Here I look among 9 crystals of space group I-42m for one with a band gap of 4.0 eV within 0.1 eV, calculating each candidate in turn with HSE06 in VASP. Before these calculations, I relaxed the crystal structures with LDA. Known in advance is the mean atomic mass of each candidate, as follows.

| candidate | mean atomic mass (u) |
|---|---|
| Au2HgSiTe4 | 141.63 |
| Li3PS4 | 22.50 |
| BaCaHf2O6 | 63.04 |
| CaTi2PbO6 | 43.90 |
| Ag2HgSiTe4 | 119.35 |
| BaCaTi2O6 | 36.91 |
| SrCaTi2O6 | 31.94 |
| In4As3P | 89.38 |
| Li3PSe4 | 45.96 |

Among crystals of space group I-42m, a higher mean atomic mass has mostly gone with a smaller band gap in earlier results, and this guides my choice.

First I calculate Li3PSe4: 2.9 eV.

Since that falls short, I pick Li3PS4, with the lower mean atomic mass of 22.50 u. Its result is 4.0 eV.

With this I have found the crystal for the target of 4.0 eV after two runs.